**Finding the share of As replaced by P at which Ga3SbAs2 (Imm2) reaches a target lattice parameter b**

Which share of As replaced by P gives Ga3SbAs2 (Imm2) a lattice parameter b of 12.080 Å? We accept results within 0.020 Å. The calculations use VASP 6.6.1 with PBEsol. Only a fixed set of settings can be used. These are 0, 25, 50, 75 and 100 %.

We start at 100 %. The result is 11.985 Å.

The first setting lies at the end of the range. Its value is too low. So the search continues on the one side that is left, with 75 %. This gives 12.068 Å.

This meets the target. The search is over after two runs.